Let's search 10 crystals of two elements for one whose minimum direct gap comes to 1.820 eV, within 0.200 eV, calculating one candidate at a time with PBE0 in VASP. One thing to keep in mind is that the structures were relaxed beforehand with a different method, PBEsol. Here is the mean atomic mass of each candidate, which is already known:

```json
[
  {"candidate": "HgTe (wurtzite)", "mean atomic mass (u)": 164},
  {"candidate": "Si5Ge3 (Pmm2)", "mean atomic mass (u)": 45},
  {"candidate": "ZrO2 (P2_1/c)", "mean atomic mass (u)": 41},
  {"candidate": "PdP2 (C2/c)", "mean atomic mass (u)": 56},
  {"candidate": "MgS (P6_3mc)", "mean atomic mass (u)": 28},
  {"candidate": "Zr3N4 (I-43d)", "mean atomic mass (u)": 47},
  {"candidate": "ZrO2 (P4_2/nmc)", "mean atomic mass (u)": 41},
  {"candidate": "SiC (P3m1)", "mean atomic mass (u)": 20},
  {"candidate": "GeO2 (rutile)", "mean atomic mass (u)": 35},
  {"candidate": "Al2O3 (P-3m1)", "mean atomic mass (u)": 20}
]
```

Here is what guides the choice: among crystals of two elements, a higher mean atomic mass mostly goes with a smaller minimum direct gap, going by earlier results. Starting with ZrO2 (P2_1/c), we get a minimum direct gap of 6.064 eV. The value is too high. A crystal with a higher mean atomic mass is taken next, PdP2 (56 u), and gives 1.956 eV. So the search is over, since this crystal is the one being looked for.